# Finding a target effective electron mass among crystals that contain scandium

This search looked among 9 crystals that contain scandium for one with an effective electron mass of 0.9 mₑ, within 0.1 mₑ. Candidates were calculated one after another using PBE in the unnamed code. Before the search, the minimum direct gap of each candidate was already known from earlier calculations:

| candidate | structure | minimum direct gap (eV) |
|---|---|---|
| Sc3Al2N5 | C2/m | 1.6 |
| ScAlIn2N4 | P-42m | 1.5 |
| ScAl2InO6 | P2_1/c | 1.9 |
| LuScAlBiO6 | R3 | 2.7 |
| ScNbO4 | Cmmm | 2.2 |
| Y2Sc3InN6 | C2/m | 1.4 |
| Y2Sc2InN5 | C2/m | 1.3 |
| ScInN2 | P4/mmm | 0.7 |
| Sc2Al3BN6 | Cm | 2.9 |

The choice of the next candidate was guided by earlier results for crystals that contain scandium: in these, a larger minimum direct gap was mostly found together with a larger effective electron mass.

1. The first calculation, for Y2Sc3InN6, gave an effective electron mass of 0.3 mₑ.
2. Since the value was too low, LuScAlBiO6 was calculated next, as its minimum direct gap of 2.7 eV was larger. The result was 1.3 mₑ.
3. The straight line through the two latest results met the target at a minimum direct gap of about 2.2 eV, and ScNbO4, at 2.2 eV, was the nearest candidate left. It gave 0.9 mₑ.

The search ended here, since this crystal was the one being looked for.